# Screening crystals of four elements by formation energy

Which of 11 crystals of four elements has a formation energy of 0.412 eV/atom, within 0.100 eV/atom? The formation energy is calculated with TPSS in VASP 6.6.1, one candidate at a time.

The volume per atom of every candidate is known from earlier calculations:

```
candidate    structure  volume per atom (Å³)
BaTaAsO2        P4/mmm                18.137
BaCaZr2O6         Amm2                14.629
Li5ZrAs2N       P4/mmm                15.395
Sr2TiNbO6       P4/mmm                12.735
Hg3TeSeS          P3m1                31.413
Sc2GaInSe6       P-6m2                26.078
Si2Ge2SnC         Imm2                19.539
Si2Ge2PbC         Imm2                21.806
GaIn5Sb3As3         Cm                31.381
SrCaTi2O6        I-42m                11.734
AlBiAsP           P3m1                28.054
```

Within crystals of four elements, earlier results indicate that the formation energy is mostly higher where the volume per atom is larger. This guides which candidate comes next. The first run, on Li5ZrAs2N, yields -0.800 eV/atom. Below the target. Next is Si2Ge2SnC, whose volume per atom is larger at 19.539 Å³, giving 0.347 eV/atom. This crystal is the one sought, and the search ends.